The task was to find the strain along [0001] under uniaxial stress that brought the volume per atom of Lu2O3 (P-3m1) to 12.790 Å³, within 0.008 Å³. Each run was a PBE calculation done in VASP 6.6.1. We restricted ourselves to -0.8, 0, +0.8 and +1.6 %, because no calculations could be carried out at any other setting.

The first run, at 0 %, gave 12.682 Å³. We were too low at this stage. Since stretching a crystal usually gives it more volume, we moved to +0.8 %, on the side that should correct this. That run gave 12.734 Å³. From the last two points, a straight line gave about +1.66 % for the target. The nearest available setting was +1.6 %. It gave 12.787 Å³. This was within the tolerance, so the search stopped here.

The following table summarizes each run described above, from the first to the last.

| strain (%) | volume per atom (Å³) |
|---|---|
| 0 | 12.682 |
| 0.8 | 12.734 |
| 1.6 | 12.787 |